I was looking for one among 8 crystals that contain chlorine with a band gap of 1.7 eV, to within 0.1 eV. Each candidate was calculated in turn in VASP 6.6.1 using G0W0@PBEsol. I used structures that had been relaxed beforehand with rev-vdW-DF2.

I already had the mean atomic mass for all candidates:

```
candidate,structure,mean atomic mass (u)
Na2ICl,Amm2,52
BiSeCl,P6_3mc,108
PbCl2,P6_3mc,93
CdCl2,R-3m,61
In2ICl,Amm2,98
HgCl2,R-3m,90
Ga2PCl,R3m,51
BiSCl,P6_3mc,92
```

I relied on a trend seen in earlier results for crystals that contain chlorine: a higher mean atomic mass mostly came with a smaller band gap.

The search began with BiSCl, for which I got 2.3 eV.

That was too high, so I took a crystal with a higher mean atomic mass next: In2ICl, with a mean atomic mass of 98 u. It gave 1.7 eV.

With this crystal inside the tolerance, the search was complete after two runs.